# Which of the films with (100) faces has the wanted electron affinity

Among 10 films with (100) faces, we look for one whose electron affinity is 3.71 eV, allowing 0.10 eV. Each candidate's electron affinity is calculated in turn using HSE06 in VASP. All structures had been relaxed with LDA before the properties were calculated with a different method. We begin from the band gaps obtained in earlier calculations, shown for each candidate in the table that follows.

| candidate | crystal structure | film | band gap (eV) |
|---|---|---|---|
| GaInSb2(100) | Pmn2_1 | 4.4 Å | 1.90 |
| ScIn3Te2Se2(100) | – | 8 Å, Se at the surface | 1.22 |
| SiGe2(100) | Pmn2_1 | 7.8 Å, H-capped | 1.92 |
| Bi2Se3(100) | Pnma | 17.5 Å | 1.46 |
| SiSn(100) | Pmma | 16.6 Å, H-capped | 1.18 |
| Pb5SeS4(100) | I4/mmm | 8.3 Å | 1.64 |
| TiO2(100) | C2/m | 17.3 Å | 4.40 |
| Zr2Hf3O10(100) | – | 9 Å, Zr at the surface | 4.47 |
| ScIn3Te4(100) | I-42m | 12.4 Å | 0.73 |
| HfO2(100) | – | 9 Å, Hf at the surface | 4.61 |

Since earlier results for films with (100) faces show that a larger band gap mostly comes with a smaller electron affinity, we choose the next candidate with this in mind.

Beginning with ScIn3Te2Se2(100), we find an electron affinity of 4.51 eV. That is too high, so the next candidate should have a larger band gap: SiGe2(100), with 1.92 eV, which gives 3.03 eV. A linear estimate based on the last two results gives a band gap of about 1.60 eV, and Pb5SeS4(100), with 1.64 eV, is closest among the remaining candidates. Its result is 3.21 eV. That is too low, so the next candidate should have a smaller band gap: Bi2Se3(100), with 1.46 eV, which gives 4.14 eV. After four runs, the search stops without finding the crystal it was meant to find. The rule behind the search and the values obtained so far place the wanted band gap between 1.46 eV and 1.64 eV, but no remaining candidate has a band gap in that range. Of the crystals computed, Bi2Se3(100) came closest, with 4.14 eV.